## Status of the search among crystals that contain nickel for a wanted Young's modulus

Among 15 crystals that contain nickel, I am looking for one with a Young's modulus of 169 GPa, within 8 GPa. I calculate the Young's modulus one candidate at a time with MACE-MPA-0 in MACE 0.3.16. Here are the known values of the volume per atom for the candidates, taken from earlier calculations.

```
candidate    structure  volume per atom (Å³)
Al8Co2NiPt        P422                 14.52
Ti2Ni2SiGe      P2_1/m                 13.69
Co2NiRuGe4          Pm                 13.94
In2NiCuAg4        Pmm2                 17.18
CoNi2PtMo4      P4/mmm                 13.65
NiRu3SiGe       Pmn2_1                 12.99
BaNi2AsP          P4mm                 19.34
CoNi2Cu4Pt      P4/mmm                 12.13
Ni6Si2Ge         P-62m                 11.31
CoNiCu2           Pmm2                 11.41
La2AlNiO6       P4/mmm                 11.38
NiCu3Ag2Sn2         Pm                 15.81
CoNi2Si4Ge2       Imm2                 14.05
In2Ni3Sn         P-6m2                 17.53
Co3NiRh           Imm2                 11.78
```

Earlier results for crystals that contain nickel indicate that the Young's modulus tends to be lower when the volume per atom is larger, so I chose candidates with this in mind. First I calculated Co3NiRh, and the Young's modulus is 270 GPa. Since the result is too high, I moved to NiCu3Ag2Sn2, whose volume per atom is larger at 15.81 Å³. The result is 67 GPa. From a linear estimate over the last two runs, the volume per atom should be about 13.79 Å³. The closest remaining candidate is Ti2Ni2SiGe at 13.69 Å³, which gives 205 GPa. A straight line through the last two results puts the target at a volume per atom of about 14.24 Å³. Of the remaining candidates, CoNi2Si4Ge2 comes nearest (14.05 Å³), and it gives 131 GPa. Since the result is too low, I moved to Co2NiRuGe4, whose volume per atom is smaller at 13.94 Å³. The result is 164 GPa. This is the crystal I was looking for, so the search ends after five runs.